### Density of states near the Fermi level among films that contain vanadium

Out of 12 films that contain vanadium, we want the one with a density of states near the Fermi level of 0.400 states/eV per atom, within 0.020 states/eV per atom. Calculations use PBE in GPAW and treat one candidate at a time. Earlier calculations give the mean nearest-neighbour distance of each candidate, as listed in the table below.

\begin{tabular}{lrrr}
\hline
candidate & crystal structure & film & mean nearest-neighbour distance (Å) \\
\hline
NbVAsP(100) & Imm2 & 8.3 Å & 2.4390 \\
TiVCo2Si2(010) & P2\_1/m & 7.3 Å & 2.3293 \\
TaVC2(10-10) & R-3m & 3.6 Å & 2.0437 \\
Hf2Ta4V3C9(001) & – & 14 Å, Hf at the surface & 2.1438 \\
TaVN(100) & P4/nmm & 4.6 Å & 2.0265 \\
Ta2VC3(10-10) & P-3m1 & 5.4 Å & 2.0065 \\
Nb2V3B5(110) & – & 8 Å, Nb at the surface & 2.1393 \\
VO2(001) & rutile & 7.1 Å & 1.8398 \\
NbV2Si6(001) & C222 & 6.4 Å & 2.5213 \\
TiVSi4(010) & P2\_1/m & 3.6 Å & 2.4407 \\
VSi2(0001) & P6\_422 & 4.2 Å & 2.4547 \\
VB2(11-20) & – & 8 Å, V at the surface & 1.8986 \\
\hline
\end{tabular}

Earlier results for films that contain vanadium show that those with a larger mean nearest-neighbour distance mostly have a higher density of states near the Fermi level. We use this to decide which candidate to try next.

1. Our first candidate, VB2(11-20), gives 0.357 states/eV per atom.
2. With the value too low, the next choice is Ta2VC3(10-10), which has a larger mean nearest-neighbour distance of 2.0065 Å and gives 0.410 states/eV per atom.

That makes it the crystal we set out to find.